### Finding the biaxial strain in the (10-10) plane that gives Al2PN (P3m1) a chosen mean nearest-neighbour distance

At which biaxial strain in the (10-10) plane does the mean nearest-neighbour distance of Al2PN (P3m1) reach 2.005 Å, within 0.001 Å? Calculations with SCAN in VASP answer this. Calculations are available only at the following settings: -1.2, 0, +1.2 and +2.4 %.

The search starts at 0 %, where the calculation gives 2.019 Å. The value so far is too high. Since stretching a crystal usually moves its atoms apart, the next setting lies on the side that corrects this, and it is −1.2 %. It gives 2.005 Å. The result meets the target of 2.005 Å within the tolerance, which ends the search after two runs.